At which pressure does the change in volume per atom of GaInS2 (P-6m2) come to -2.359 %, within 0.200 %? We settle this by calculations with PBEsol+D3 in GPAW. Calculations are available only at the following settings: 0.5, 1, 1.5 and 2 GPa.

A first calculation at 0.5 GPa yields -1.270 %.

Starting at the limit of the range, the first run gave too high a value. The remaining settings all lie on one side of it. Of these, 1 GPa comes next. Its run gives -2.408 %.

The result lies within the tolerance of the target value, so no further runs are needed.

Exactly -2.359 % would correspond, by interpolation between the runs, to about 0.978 GPa.